Which strain along [0001] under uniaxial stress gives AlGaIn6N8 (P3m1) a mean nearest-neighbour distance of 1.991 Å, allowing 0.001 Å? The answer comes from calculations with PBEsol, run in VASP. Runs can only be done at -4.5, -3, -1.5 and 0 %. Nothing in between is available.

A first run at 0 % gives a value of 2.006 Å.

The value so far is too high. Since stretching a crystal usually moves its atoms apart, the next run moves to −3 %, which gives 1.995 Å.

The linear estimate from the last two runs puts the target near −4.1 %. We run at −4.5 %, the closest setting, and obtain 1.991 Å.

This lies within the tolerance, and the search ends.